**Finding the biaxial strain in the (100) plane that gives W3MoSe5S3 (Cm) a target minimum direct gap**

The minimum direct gap of W3MoSe5S3 (Cm) should come to 1.36 eV, within 0.01 eV. Runs with LDA in SIESTA 5.4.2 search for the biaxial strain in the (100) plane that gives it. Before these calculations, the crystal structures had been relaxed with PBE+D3(BJ). Runs are possible only at -1.6, -0.8, 0, +0.8 and +1.6 %.

The search starts at -1.6 %, which gives 1.20 eV. The opening run took the outermost setting and fell short of the target. This leaves a single direction open. Moving to -0.8 % gives 1.25 eV. Drawing a straight line through the last two results puts the target near +0.96 %. The closest available setting is +0.8 %, which gives 1.34 eV. The last step went the right way but not far enough, so the next run goes further, to +1.6 %: 1.37 eV. The target, 1.36 eV, is reached within tolerance, so the search ends here after four runs.